Objective: a bulk modulus of 157.9 GPa ± 6.0 GPa among 10 crystals that contain silicon. Method: SevenNet-0 in SevenNet, one candidate per run. Table of volumes per atom for all candidates, taken from earlier calculations:

| candidate | structure | volume per atom (Å³) |
|---|---|---|
| SiGe2SnO8 | C2 | 16.4 |
| Ni3PtSi2 | P-3m1 | 11.9 |
| CoNiSiGe | Pmn2_1 | 12.6 |
| Ag2HgSiTe4 | I-42m | 32.5 |
| Si5C7 | Cm | 9.7 |
| Ni4Si3Ge | P2_1/m | 12.5 |
| Si3Ge4Pb | Amm2 | 24.6 |
| ZrSi2C3 | P3m1 | 12.3 |
| Fe2SiGe | P2_1 | 11.8 |
| ZrHfTiNbSi4 | Pm | 16.4 |

In earlier results for crystals that contain silicon, volumes per atom and bulk moduli mostly moved in opposite directions: a larger volume per atom, a lower bulk modulus. This trend guides the selection here. Run 1: Ag2HgSiTe4, 38.0 GPa. Below target. The next candidate, Si3Ge4Pb, has a smaller volume per atom of 24.6 Å³ and returns 50.4 GPa. The result is too low. CoNiSiGe, with a smaller volume per atom (12.6 Å³), follows and gives 162.3 GPa. This is the crystal that was looked for, and the search ends.